We search 14 crystals that contain silver for one with a minimum direct gap of 1.905 eV to within 0.100 eV, running HSE06 calculations in VASP one candidate at a time. The crystal structures were relaxed beforehand with r2SCAN.

Below, each candidate is listed with its mean atomic mass, which we already know.

| candidate | structure | mean atomic mass (u) |
|---|---|---|
| TlAgSe | Pnma | 130.41 |
| Ag3PO4 | R3c | 52.32 |
| Ta4Ag2O11 | R-3c | 65.62 |
| AgNbO3 | R-3 | 49.75 |
| Sc3AgAs2Te2 | P-4m2 | 80.97 |
| BeAg2SnS4 | I-42m | 58.96 |
| VAg3O4 | C2/c | 54.82 |
| CuAgSb2O4 | Pmn2_1 | 59.87 |
| In3AgAs2Te2 | P-4m2 | 107.17 |
| AlAg2BS4 | I-4 | 47.72 |
| AgSbO3 | R-3 | 55.53 |
| InAgSe2 | I-42d | 95.16 |
| In2AgAsSe2 | I-4m2 | 95.06 |
| Zn2GaAgSe4 | I-42m | 78.03 |

Among crystals that contain silver, a higher mean atomic mass has mostly gone with a smaller minimum direct gap in earlier results, which helps us decide what to try.

The search begins with InAgSe2, which gives 0.933 eV.

We need to go up, so we try a lower mean atomic mass: Zn2GaAgSe4 at 78.03 u, which gives 1.840 eV.

That matches the target of 1.905 eV, so this is the crystal we were looking for, found after two runs.